# Tuning the minimum direct gap of Si2GeN4 (Pm) by pressure

The aim is the pressure at which Si2GeN4 (Pm) has a minimum direct gap of 3.92 eV, within 0.03 eV. Runs with PBE in GPAW are used to find it. The crystal structures were relaxed beforehand with PBEsol. Runs are available only at 0, 5, 10 and 15 GPa.

The first run, at 0 GPa, gives 3.70 eV. With the extreme setting, the first result was too low. The search therefore continued on the one remaining side with 10 GPa, which gave 4.11 eV. By a straight line through the two latest values, the target lies at about 5.4 GPa. At 5 GPa, the nearest setting, the result is 3.93 eV. The value is close enough to the target, so no further run is needed. The search took three runs.